### Finding the thickness of a film with (110) faces that gives Au (fcc) the wanted mean nearest-neighbour distance

The question here is at which thickness of a film with (110) faces the mean nearest-neighbour distance of Au (fcc) reaches 2.817 Å, within 0.001 Å. I answer it with calculations using PBEsol in the unnamed plane-wave code. For reference, the settings that can be run are 4.3, 7.2, 10.1 and 13 Å. Values in between cannot be computed directly.

At 7.2 Å the result is 2.806 Å. Too low so far. Since a single run gives no direction, a second one follows at 13 Å, with 2.820 Å. The results at 7.2 Å and 13 Å bracket the target. A run at 10.1 Å, between the two, gives 2.817 Å. That is close enough to the target of 2.817 Å, and the search stops after three runs.